This section determines the biaxial strain in the (0001) plane that gives AlBSbAs (R3m) a volume per atom of 21.04 Å³, within 0.04 Å³, from r2SCAN calculations in VASP. The available settings are limited to -0.75, 0, +0.75 and +1.5 %.

The first run, at 0 %, gives 21.27 Å³.

We know that stretching a crystal usually gives it more volume. As the present value is too high, the search continues with -0.75 % and obtains 21.03 Å³.

This lies within the tolerance of the target, and the search ends here.